# Searching among films that contain phosphorus for a given ionisation energy

The aim is to identify, among 12 films that contain phosphorus, one with an ionisation energy of 5.15 eV within 0.04 eV, and to this end the candidates are calculated one at a time with LDA in CP2K. The geometries were not relaxed anew here, but taken from an earlier relaxation with PBEsol.

Previous calculations supply the band gap of all candidates considered here, which are listed in the following table.

| candidate | crystal structure | film | band gap (eV) |
|---|---|---|---|
| Al2B3P5(010) | Cm | 6.8 Å | 0.7 |
| MgSiP2(110) | I-42d | 12.2 Å | 1.1 |
| GaP(110) | zinc blende | 9.6 Å | 0.8 |
| BPC2(110) | – | 11 Å, B at the surface | 0.4 |
| Al4InAs2P3(100) | Imm2 | 8.0 Å | 1.1 |
| In3SbP2(100) | I-4m2 | 8.6 Å | 0.6 |
| GaB3P4C8(110) | – | 11 Å, Ga at the surface | 0.2 |
| Al3AsP2(11-20) | P3m1 | 3.9 Å | 2.1 |
| GaInSbP(11-20) | P3m1 | 6.3 Å | 0.6 |
| B4PN3(010) | Cm | 5.4 Å | 2.5 |
| GaInP2(11-20) | R3m | 6.0 Å | 0.4 |
| In6PN5(10-10) | P31m | 16.4 Å | 0.3 |

Among films that contain phosphorus, a larger band gap has mostly gone together with a higher ionisation energy in earlier results, which provides a guide for the search.

The first candidate is GaInP2(11-20), and its ionisation energy is calculated to be 5.47 eV.

With the value too high, the next choice is GaB3P4C8(110), which has a smaller band gap of 0.2 eV and gives 5.04 eV.

Drawing a straight line through the two most recent results places the target near a band gap of 0.3 eV, so In6PN5(10-10), the closest of those left at 0.3 eV, is calculated next and yields 5.35 eV.

After three runs, the search ends without a match. Taken together with the rule that guided the selection, the results so far place the wanted crystal at a band gap between 0.2 eV and 0.3 eV, yet none of the candidates still untried falls within that interval. The closest result obtained was that of GaB3P4C8(110), at 5.04 eV.